## In search of the right thickness of a film with (10-10) faces: the band gap of MgTe (NiAs type)

At which thickness of a film with (10-10) faces does the band gap of MgTe (NiAs type) reach 1.84 eV, within 0.02 eV? Calculations with r2SCAN in VASP are used to answer this question. Calculations are available only at the following settings: 7.2, 10.9, 14.5 and 18.1 Å.

The first run, at 18.1 Å, gives 1.61 eV. With the extreme setting of the first run giving too low a result, every remaining candidate lay on a single side of it. Of these, 14.5 Å was tried next, and the calculation returned 1.72 eV.

That moved in the right direction, though not sufficiently. Continuing to 10.9 Å yields 1.85 eV. The result falls within the tolerance, which concludes the search.